At which pressure does the volume per atom of Ca (fcc) reach 42.05 Å³, within 0.50 Å³? We answer this with PBE calculations in VASP. The choice of settings is limited to 0, 2, 4 and 8 GPa.

A first run at 2 GPa returns 38.25 Å³.

The value so far is too low. Since pressure lowers the volume per atom, the next run uses 0 GPa. It gives 42.19 Å³. The deviation from the target of 42.05 Å³ is within the tolerance, so no further runs are needed.